# Search over share of Co replaced by Ru for the target lattice parameter a of Co2NiRh (Pmm2)

Target: a lattice parameter a of 2.615 Å for Co2NiRh (Pmm2), tolerance 0.003 Å. Variable: share of Co replaced by Ru. Calculations: PBE in the unnamed code. The accessible settings are limited to 0, 6.25, 12.5 and 25 %.

The first run, at 0 %, gives 2.593 Å.

First run at an extreme setting: value too low. Remaining settings are all on one side. Next run: 12.5 %, result 2.607 Å.

A straight line through the last two runs reaches the target at about 19.6 %. The nearest available setting is 25 %, which gives 2.622 Å.

The results for the adjacent settings 12.5 % and 25 % enclose 2.615 Å, yet each lies outside the tolerance. The closest result belongs to 25 % and amounts to 2.622 Å. Joining the two results by a straight line gives an estimate of about 19.2 % for the target.

The table below lists every run described above, in order of execution.

| share replaced (%) | a (Å) |
|---|---|
| 0 | 2.593 |
| 12.5 | 2.607 |
| 25 | 2.622 |